Finding the biaxial strain in the (0001) plane that gives Zr (hcp) a chosen basal-plane product of resistivity and mean free path

For Zr (hcp), I searched for the biaxial strain in the (0001) plane that gives a basal-plane product of resistivity and mean free path of 14.94 ×10⁻¹⁶ Ω m² within 0.04 ×10⁻¹⁶ Ω m², using calculations with PBEsol in the unnamed code. Only -1, 0, +1 and +2 % could be used as settings in my runs.

I began with a run at 0 %, which gave 14.84 ×10⁻¹⁶ Ω m². The first result was too low. To see which direction would bring it up, I also calculated at −1 % and got 14.35 ×10⁻¹⁶ Ω m². The last step went the wrong way, so I went to +2 % on the other side. This gave 15.08 ×10⁻¹⁶ Ω m². From a linear estimate based on the last two runs, the target should be at about +1.4 %. I ran the closest available setting, +1 %, and got 15.06 ×10⁻¹⁶ Ω m². So the search ended here. The settings 0 % and +1 % are next to each other, and their results bracket 14.94 ×10⁻¹⁶ Ω m² without either being close enough. I report 0 % as the closest, with 14.84 ×10⁻¹⁶ Ω m². Drawing a straight line between the two results, I estimate that the target would be reached at about +0.5 %.